# Finding the shear strain between [0001] and [1-100] that brings GaN (wurtzite) to a chosen minimum direct gap

At which shear strain between [0001] and [1-100] does the minimum direct gap of GaN (wurtzite) reach 1.87 eV, within 0.01 eV? Calculations with PBEsol in VASP answer this. Each candidate setting must come from this list: 0, +1.5, +3 and +4.5 %.

A first calculation at 0 % yields 1.90 eV. The search starts at an extreme setting, and the value there is too high. That leaves only one direction to go. Setting +3 % comes next and yields 1.83 eV.

A straight line through the last two runs reaches the target at about +1.3 %. The nearest available setting is +1.5 %, and it gives 1.87 eV. That is within the tolerance, so the search stops here.